# Looking for the right volume per atom among crystals of the CdI2 type

The search here runs through 12 crystals of the CdI2 type, looking for a volume per atom of 28.904 Å³ within 0.600 Å³. Each candidate is calculated in turn with LDA, using GPAW. Each candidate comes with a known mean atomic mass, shown in the following table.

| candidate | mean atomic mass (u) |
|---|---|
| SiSe2 | 62 |
| ZrTe2 | 115 |
| SnTe2 | 125 |
| Ni2Pd | 75 |
| HfTe2 | 145 |
| Ag2H | 72 |
| HfS2 | 81 |
| BaGe2 | 94 |
| NbS2 | 52 |
| Ag2F | 78 |
| CaGe2 | 62 |
| TaS2 | 82 |

Previous results offer a hint for crystals of the CdI2 type: where the mean atomic mass is higher, the volume per atom is mostly larger too.

To begin, TaS2 is calculated. Its volume per atom is 17.876 Å³. Since the value is below the target, SnTe2 follows, its mean atomic mass of 125 u being higher. It returns 29.276 Å³. This crystal fits, and the search ends here.